Finding a crystal with a set net spin moment per atom among films that contain iron

There are 13 candidates, all films that contain iron. The goal is a net spin moment per atom of 0.712 μB, with a tolerance of 0.060 μB. Calculations use PBEsol in VASP, one crystal at a time.

The table lists the density of states near the Fermi level for each candidate. The values come from earlier calculations.

| candidate | crystal structure | film | DOS within 0.2 eV of the Fermi level (states/eV per atom) |
|---|---|---|---|
| CsFe2SiAs(100) | I4mm | 7.3 Å | 0.84 |
| AlFe2Co(110) | P4/mmm | 3.9 Å | 0.98 |
| MnFeGe4(100) | I422 | 5.8 Å | 0.64 |
| Mn2FeCuPd2Si2(110) | – | 8 Å, Cu at the surface | 0.50 |
| LiFeAs(100) | P4/nmm | 3.7 Å | 0.57 |
| Fe2SbAs3(100) | – | 10 Å, Sb at the surface | 0.67 |
| Fe3Ni2Pt3(111) | – | 8 Å, Pt at the surface | 0.84 |
| FeRh(110) | CsCl type | 4.2 Å | 0.89 |
| FeCo2Ni4(11-20) | R-3m | 6.1 Å | 1.21 |
| Fe2Ni3(100) | C2/m | 7.1 Å | 1.06 |
| RbZrFeAs2(100) | I-4m2 | 4.2 Å | 0.47 |
| Fe2As(100) | P4/nmm | 7.1 Å | 1.07 |
| MnFe3Ni(100) | – | 12 Å, Mn at the surface | 1.47 |

Earlier results cover films that contain iron. In these, the net spin moment per atom is mostly larger where the density of states near the Fermi level is higher. The search uses this as a guide.

Candidate one is Fe2Ni3(100). Result: 1.529 μB.

Too high. MnFeGe4(100), with a lower density of states near the Fermi level of 0.64 states/eV per atom, comes next. It yields 0.573 μB.

By a linear estimate, the target lies near a density of states near the Fermi level of 0.70 states/eV per atom. The next candidate is Fe2SbAs3(100) (0.67 states/eV per atom), the closest left. It gives 0.164 μB.

The result for Fe2SbAs3(100) moved away from the target. This goes against the rule of thumb. The density of states near the Fermi level alone does not decide the outcome. Being below the target, the result calls for a higher density of states near the Fermi level. The next candidate, AlFe2Co(110) at 0.98 states/eV per atom, gives 1.613 μB.

The result exceeds the target. So the search moves to a lower density of states near the Fermi level, picking CsFe2SiAs(100) (0.84 states/eV per atom). The result is 0.691 μB.

This crystal meets the target of 0.712 μB. The search stops.